### The change in volume per atom of tellurium-doped crystals that contain bromine: a search for a target value

We search among 10 tellurium-doped crystals that contain bromine for one whose change in volume per atom equals -0.74 % to within 0.06 %. Each candidate is calculated in turn, using PBE+D3(BJ) in VASP. Earlier calculations give the distance to the site's neighbours of each candidate, and these values are listed in the table below.

```
candidate   crystal structure                      defect  mean distance to neighbours (Å)
LuScBr2O2                P4mm  Te-doped, cell of 24 atoms                           3.3737
Sr2CuBr2O2             I4/mmm  Te-doped, cell of 35 atoms                           3.0797
MgCdI2Br2                Pmm2  Te-doped, cell of 24 atoms                           2.7632
CuIBr                   P-4m2  Te-doped, cell of 24 atoms                           2.5246
SbBr3                    C2/m  Te-doped, cell of 32 atoms                           2.9485
Ta2PdBr3N3                 Cm  Te-doped, cell of 27 atoms                           2.8491
Bi4I3Br                    Cm  Te-doped, cell of 24 atoms                           3.1323
RuBr3                P6_3/mcm  Te-doped, cell of 24 atoms                           2.5319
NiIBr                     R3m  Te-doped, cell of 24 atoms                           2.5856
IrRuBr6                 P-31m  Te-doped, cell of 24 atoms                           2.5551
```

Among tellurium-doped crystals that contain bromine, a larger distance to the site's neighbours has mostly gone together with a larger change in volume per atom in earlier results, and the search uses this to decide which candidate to try.

We start with Te-doped IrRuBr6, for which the calculation gives -0.45 %.

Being above the target, the result points toward a smaller distance to the site's neighbours, so we calculate Te-doped CuIBr (2.5246 Å) and find -0.75 %.

Because this result meets the target of -0.74 % within the tolerance, this crystal is the one the search was after.